**Screening crystals of space group R32 that contain oxygen by longitudinal speed of sound**

Aim: among 13 crystals of space group R32 that contain oxygen, find one with a longitudinal speed of sound of 6.3 km/s, within 0.1 km/s. Candidates are calculated one by one with r2SCAN in the unnamed plane-wave code.

The mean nearest-neighbour distance of every candidate is already known from earlier calculations. The values are these.

```
candidate  mean nearest-neighbour distance (Å)
GaInO3                                    2.03
ScGaO3                                    1.99
YGaO3                                     2.06
ScInO3                                    2.10
YAlO3                                     2.01
YTlO3                                     2.22
ScAlO3                                    1.95
LiTa2AgO6                                 2.03
CdSnO3                                    2.11
AlGaO3                                    1.89
AlInO3                                    1.97
ZnSnO3                                    2.03
YInO3                                     2.18
```

Earlier results suggest a rule for crystals of space group R32 that contain oxygen. Those with a larger mean nearest-neighbour distance mostly show a lower longitudinal speed of sound, and the next candidate is picked accordingly.

1. The first candidate is ScAlO3, with a longitudinal speed of sound of 9.6 km/s.
2. Above the target, so the search moves to a larger mean nearest-neighbour distance. YInO3, with 2.18 Å, gives 6.4 km/s.

The crystal matches the target of 6.3 km/s, so no further crystals need checking.